At which biaxial strain in the (010) plane does the density of ZnCd2SeS2 (Imm2) come to 4.83 g/cm³, within 0.01 g/cm³? Calculations with PBE in VASP 6.6.1 answer this. At present, the runs are limited to -2.4, -1.6, -0.8 and 0 %.

At 0 %, the starting run gives 4.76 g/cm³. It is known that stretching a crystal usually lowers its density. With the current value too low, the next setting is −0.8 %, and it gives 4.80 g/cm³. The last two runs, joined by a straight line, point to about −1.40 %. The nearest setting available is −1.6 %, and it gives 4.85 g/cm³. No setting meets the tolerance. The target of 4.83 g/cm³ lies between the results for −1.6 % and −0.8 %, which are neighbouring settings, but neither is close enough. The closer one is −1.6 %, with 4.85 g/cm³. A straight line between the two results reaches the target at about −1.28 %.